Among 12 crystals of space group I4/mmm that contain chlorine, we look for one whose formation energy equals −1.6553 eV/atom to within 0.0700 eV/atom. The formation energy is calculated with PBEsol in Quantum ESPRESSO 7.5, one candidate after another.

We already know the mean atomic mass of all the candidates, and it is given in the following table.

```
candidate      mean atomic mass (u)
Ag5Cl4F                       70.01
CsAuCl3                       87.25
Cs2AlInBr4Cl2                 79.81
Ag3Cl2F                       68.92
Cs3Ca2Cl7                     60.59
K3BrCl2                       44.68
Ca2PdCl2O2                    41.35
K3Ca2Cl7                      37.13
Rb2CdCl4                      60.74
Na3Ca2Cl7                     33.11
K2MgCl2F2                     30.20
Rb3Ca2Cl7                     48.73
```

Earlier results for crystals of space group I4/mmm that contain chlorine show that those with a higher mean atomic mass mostly have a higher formation energy, and this guides our choice among the candidates.

Our first choice is Rb3Ca2Cl7, for which we obtain −2.2540 eV/atom.

To raise the result, a candidate with a higher mean atomic mass is selected: Ag3Cl2F (68.92 u), giving −0.5692 eV/atom.

If we draw a straight line through the last two results, the target falls at a mean atomic mass of roughly 55.90 u. The closest remaining candidate is Cs3Ca2Cl7, at 60.59 u, which yields −2.3097 eV/atom.

A linear estimate from the last two results places the target near a mean atomic mass of 63.72 u. Among those left, Rb2CdCl4 comes closest with 60.74 u, and the calculation gives −1.6537 eV/atom.

With this result inside the tolerance, we have found the crystal we were looking for.